Finding the biaxial strain in the (0001) plane at which Mg3Sb2 (P-3m1) reaches a set mean nearest-neighbour distance

At which biaxial strain in the (0001) plane does the mean nearest-neighbour distance of Mg3Sb2 (P-3m1) reach 2.8530 Å, within 0.0020 Å? We answer this with PBEsol calculations in SIESTA. The settings available for the runs are -2.25, -1.5, -0.75 and 0 %, and no others.

Run one is at 0 %. It gives 2.8916 Å. The current value is too high. From physics, stretching a crystal usually moves its atoms apart. That points us to -0.75 %, and the run gives 2.8785 Å.

A straight line through the last two runs reaches the target at about -2.21 %. The nearest available setting is -2.25 %, which gives 2.8528 Å. This is within the tolerance, so the search ends here.

All runs so far are collected in the following table, in chronological order.

| strain (%) | mean nearest-neighbour distance (Å) |
|---|---|
| 0 | 2.8916 |
| -0.75 | 2.8785 |
| -2.25 | 2.8528 |